Solution: a crystal among crystals of space group P4_12_12 with a set volume per atom

Problem: find a crystal among 11 crystals of space group P4_12_12 with a volume per atom of 24.2 Å³, within 0.4 Å³. Method: calculate the volume per atom with PBE in the unnamed plane-wave code, candidate by candidate. Each candidate's mean atomic mass is already available, as the table shows.

```
candidate  mean atomic mass (u)
SiC                       20.05
TeO2                      53.20
SiO2                      20.03
ZnSe                      72.18
ZnS                       48.72
MgS                       28.18
BAs                       42.87
BeS                       20.54
GaSb                      95.74
Se                        78.97
BeTe                      68.31
```

Among crystals of space group P4_12_12, a higher mean atomic mass mostly goes with a larger volume per atom, according to earlier results. We use this to choose the next candidate.

Our first choice is MgS, and its volume per atom is 22.4 Å³. This is too low, so the next candidate should have a higher mean atomic mass: ZnS, with 48.72 u. It gives 20.3 Å³. The rule of thumb fails for ZnS, whose result moved away from the target. So the mean atomic mass is not the whole story. We continue the search. To bring the value up, we pick a crystal whose mean atomic mass is higher: BeTe, at 68.31 u. The result is 22.7 Å³. A linear estimate based on the last two results points to a mean atomic mass of about 80.55 u. We take Se, whose mean atomic mass of 78.97 u is closest among those left, and get 24.0 Å³. The search is therefore complete after four runs, and this crystal is the answer.